**Screening crystals of space group R3m for a chosen elastic constant C44**

Using MACE-MPA-0 in MACE, we calculate the elastic constant C44 of 10 crystals of space group R3m one at a time until we find one that reaches 80 GPa within 2 GPa. Earlier calculations provide the volume per atom for each of the candidates, and we collect these values in the table that follows.

```
candidate     volume per atom (Å³)
MnSbO3                       13.27
Co2NiPt                      12.53
HfTiWC2                      12.45
InFeNiO4                     12.32
YScIn2N4                     13.18
Al2Ga3Sb3As2                 27.24
CoNi2Pd                      12.25
HfTi2V2N5                     9.72
Ti7NbC4                      13.44
ZnHgS2                       23.51
```

Among crystals of space group R3m, a larger volume per atom has mostly gone together with a lower elastic constant C44 in earlier results. We use this trend to decide which candidate to try next.

For the first candidate, HfTi2V2N5, the elastic constant C44 comes to 143 GPa. As the last result is too high, we pick ZnHgS2, whose volume per atom of 23.51 Å³ is larger, and find 19 GPa. As the last result is too low, we pick MnSbO3, whose volume per atom of 13.27 Å³ is smaller, and find 28 GPa. To raise the result, a candidate with a smaller volume per atom is selected: CoNi2Pd (12.25 Å³), giving 85 GPa. This is too high, so a crystal with a larger volume per atom is chosen next: YScIn2N4, with a volume per atom of 13.18 Å³. It gives 79 GPa. That falls within the tolerance, so the search ends here with this crystal after five runs.